Which of 11 films that contain magnesium has an ionisation energy of 4.89 eV, within 0.09 eV? The ionisation energy is calculated for one candidate at a time with PBEsol in Quantum ESPRESSO. Known values of band gap, from earlier calculations, are collected in the table below for all candidates.

```
candidate	crystal structure	film	band gap (eV)
Mg2P2O7(110)	C2/m	10.0 Å	5.0
CaMg2Bi2(0001)	P-3m1	7.6 Å	0.7
MgZn3S4(100)	Pmn2_1	7.7 Å	2.8
Mg2ZnBeO4(110)	–	8 Å, Be at the surface	2.6
Mg2Si(111)	antifluorite	18.3 Å	0.3
Mg2Zn2CdS5(11-20)	R3m	3.9 Å	2.6
MgCd3Se2S2(010)	Cm	10.5 Å	1.7
Mg2ZnO3(001)	C2/m	5.7 Å	2.0
Mg4ZnO5(110)	I4/mmm	4.2 Å	2.5
MgZn2Cd2Te5(010)	Imm2	8.9 Å	1.7
Mg3ZnSe4(11-20)	R-3m	9.6 Å	0.7
```

Earlier results for films that contain magnesium show that those with a larger band gap mostly also have a higher ionisation energy. This guides the choice of candidates.

1. First comes MgZn2Cd2Te5(010), whose ionisation energy comes out as 5.31 eV.
2. The next candidate, Mg3ZnSe4(11-20), has a smaller band gap (0.7 eV), as the last result was too high. It gives 4.90 eV.

With this crystal found, the search is complete after two runs.